The question is at which pressure the change in volume per atom of SiGe2Pb (P3m1) reaches -6.88 %, within 0.30 %. We answer it with PET-MAD-S 1.6 calculations in UPET. The set of possible runs is limited to 1.5, 3, 4.5 and 6 GPa.

The first run, at 6 GPa, gives -8.54 %. So the opening run was at the edge of the range, and it gave too low a value. There is no room to go further out, which means every remaining candidate is on one side. We take 4.5 GPa next and get -6.75 %. That meets the target of -6.88 % within the tolerance. The search took two runs in total. If we interpolate between the runs, exactly -6.88 % would come at about 4.61 GPa.